A target electron affinity among films that contain lead

Which of these 12 films that contain lead has an electron affinity of 3.294 eV, give or take 0.040 eV? We go through them one by one, computing the electron affinity with r2SCAN in VASP. The crystal structures were relaxed beforehand with PBEsol, and these calculations start from those structures. To start with, this is the band gap of each candidate from earlier calculations:

```
candidate        crystal structure    film  band gap (eV)
Pb2TeSe(11-20)                R-3m   8.9 Å          1.197
Pb4Te2SeS(010)                C2/m  11.0 Å          0.414
Pb6SeS5(010)                  C2/m  18.9 Å          0.288
PbSe(110)                rock salt  10.8 Å          0.206
Pb3TeSe2(010)               P2_1/m   4.4 Å          1.653
Pb3TeSeS(110)                 I4mm   9.3 Å          0.905
SnPb2TeSe2(100)               Imm2   8.7 Å          0.776
Pb2TeS(11-20)                 R-3m   4.4 Å          1.787
PbTe(001)                rock salt  19.3 Å          1.238
YAuPb(110)            half-Heusler   4.8 Å          0.420
Pb5Se2S3(11-20)               R-3m   4.2 Å          1.970
GePb2C(11-20)                  R3m   4.0 Å          0.594
```

We lean on earlier results for films that contain lead here, which show that those with a larger band gap mostly have a smaller electron affinity.

Our first pick is Pb2TeSe(11-20). It comes out at 3.678 eV. The result is too high, so a crystal with a larger band gap comes next: Pb2TeS(11-20), with a band gap of 1.787 eV. It gives 3.194 eV. The linear estimate from the last two results is a band gap of about 1.665 eV. Of those left, Pb3TeSe2(010) is nearest, with 1.653 eV, and it comes out at 3.283 eV. That settles it: this crystal is the one we were looking for.